We search for the biaxial strain in the (10-10) plane that brings the density of MgZnO2 (P3m1) to 5.517 g/cm³, with a tolerance of 0.010 g/cm³. Each run uses rigid-ion Morse in LAMMPS. Only the settings -3, -2, -1 and 0 % are available for runs.

We start at 0 % and obtain 5.440 g/cm³. It is known that stretching a crystal usually lowers its density. The value so far is too low, so the next run uses −1 %, with a result of 5.513 g/cm³. This falls within the tolerance. The search is complete after two runs.